**Finding the pressure that gives Tl3AsSe2S (Cm) a set lattice parameter b**

We sought the pressure at which the lattice parameter b of Tl3AsSe2S (Cm) reached 9.62 Å to within 0.03 Å, using PBEsol calculations in Quantum ESPRESSO. Runs were possible only at 0, 2, 4 and 8 GPa.

We started at 8 GPa, which gave 9.00 Å.

Because pressure usually shortens the lattice parameters, and the value so far was too low, we moved to 2 GPa. It gave 9.41 Å.

A linear estimate from the last two runs put the target near -1.1 GPa, so we ran at 0 GPa, the closest setting available. It gave 9.63 Å.

This was within the tolerance, and the search ended after three runs.